### Searching crystals of four elements for a target Fermi velocity

Which of 8 crystals of four elements has a Fermi velocity of 8.342 ×10⁵ m/s, within 0.100 ×10⁵ m/s? We compute the Fermi velocity one candidate at a time with rev-vdW-DF2 in CP2K 2026.2. These calculations use structures relaxed with PBE.

Listed below is the mean atomic mass of each candidate, already known:

| candidate | structure | mean atomic mass (u) |
|---|---|---|
| TiNbCN | P4/mmm | 41.70 |
| CuAuPtSn | F-43m | 143.58 |
| NbMoCN | P4/mmm | 53.72 |
| InAuPtSn | F-43m | 156.40 |
| HfNbCN | P4/mmm | 74.35 |
| ZrHfCN | R3m | 73.93 |
| TiNbAlRu | F-43m | 67.21 |
| HfTiCN | R3m | 63.09 |

The choice is guided by earlier results for crystals of four elements: where the mean atomic mass is higher, the Fermi velocity is mostly higher.

The first candidate is TiNbAlRu, with a Fermi velocity of 2.450 ×10⁵ m/s. Since the value is too low, we pick InAuPtSn with its higher mean atomic mass (156.40 u) and obtain 8.524 ×10⁵ m/s. From a straight line through the last two points, the mean atomic mass should be near 153.73 u. We choose CuAuPtSn, with 143.58 u, and obtain 8.352 ×10⁵ m/s. That is within tolerance. This crystal is the one looked for, and the search ends.